Task: among 15 crystals that contain copper, find one with a Fermi velocity of 3.56 ×10⁵ m/s, within 0.40 ×10⁵ m/s. Method: RPBE. Program: GPAW. One candidate per run. These calculations start from structures relaxed with another method, PBEsol.

The table gives the known mean atomic mass of each candidate.

| candidate | structure | mean atomic mass (u) |
|---|---|---|
| CuSbS2 | R-3m | 62.36 |
| VCuSeO | Pmm2 | 52.36 |
| CuAuSn2 | P-3m1 | 124.48 |
| AlNiCu | I4mm | 49.74 |
| CoCu | WC type | 61.24 |
| Cu2AgSn | F-43m | 88.42 |
| CuAgPdBi | P3m1 | 121.70 |
| VCuSeS | Pmm2 | 56.38 |
| CoCu3 | Pmmm | 62.39 |
| Cu2AgBi | F-43m | 110.99 |
| CuAu | P4/mmm | 130.26 |
| CuAgAuBi | P3m1 | 144.34 |
| CoCu | NiAs type | 61.24 |
| Cu2AsBr | P3m1 | 70.48 |
| AlCoCu2 | P4mm | 53.25 |

Earlier data on crystals that contain copper: mean atomic mass and Fermi velocity mostly rise together. So a higher mean atomic mass points to a higher Fermi velocity. This guides the selection.

CuAgAuBi is calculated first. The Fermi velocity is 7.77 ×10⁵ m/s. The result is too high. Next is a crystal with a lower mean atomic mass: Cu2AgBi, with 110.99 u. It gives 7.51 ×10⁵ m/s. The last result is too high, so the search moves to a lower mean atomic mass. Cu2AsBr (70.48 u) gives 5.34 ×10⁵ m/s. Too high. So the next candidate has a lower mean atomic mass. This is AlCoCu2, at 53.25 u. Result: 3.63 ×10⁵ m/s. The result is within the tolerance. This crystal is the answer. The search took four runs.